At what biaxial strain in the (110) plane does the mean nearest-neighbour distance of C (diamond) reach 1.5063 Å, to within 0.0040 Å? We answer this with calculations using GFN1-xTB in tblite. Only the settings -3, -1.5, 0, +1.5 and +3 % are open to calculation, and no values in between can be tried.

At 0 %, the starting point, the result is 1.5348 Å. So far the value is too high. Physics gives a clear hint here: stretching a crystal usually moves its atoms apart. Following that hint, we move to -3 % and obtain 1.4960 Å. A straight line through the last two runs reaches the target at about -2.2 %. The nearest setting available is -1.5 %, which gives 1.5150 Å. Between -3 % and -1.5 % the result passes 1.5063 Å, but there is no setting in between to try, and neither end lies close enough. We report -1.5 % as the closest, with 1.5150 Å. A linear estimate places the target near -2.2 %.